## Ge3N4 (Fd-3m): solving for the share of Ge replaced by Si at a given density

We want the share of Ge replaced by Si at which Ge3N4 (Fd-3m) has a density of 6.5 g/cm³, to within 0.1 g/cm³. The runs use PBEsol in VASP 6.6.1. The available settings are 0, 33.3, 66.7, 83.3 and 100 %. There are no runs at any other setting.

At 66.7 %, the result is 5.0 g/cm³. That is too low, and one run does not tell us which way to go. So a second run at 0 %: it gives 6.5 g/cm³. That meets the target of 6.5 g/cm³ within the tolerance, which ends the search.